Volume per atom of CaMg2 (P6_3/mmc) as a function of share of Ca replaced by Sr

Using MACE with MACE-MPA-0, we search for the share of Ca replaced by Sr that brings the volume per atom of CaMg2 (P6_3/mmc) to 28.3 Å³ within 0.2 Å³. The accessible settings are restricted to 0, 25, 50, 75 and 100 %.

At 25 %, the result is 29.1 Å³. This is too high, and one run does not show the direction, so a second run follows at 50 %. It gives 29.8 Å³. The last step moved the wrong way. The next run, at 0 %, gives 28.4 Å³. With this result within tolerance, the search for 28.3 Å³ ends.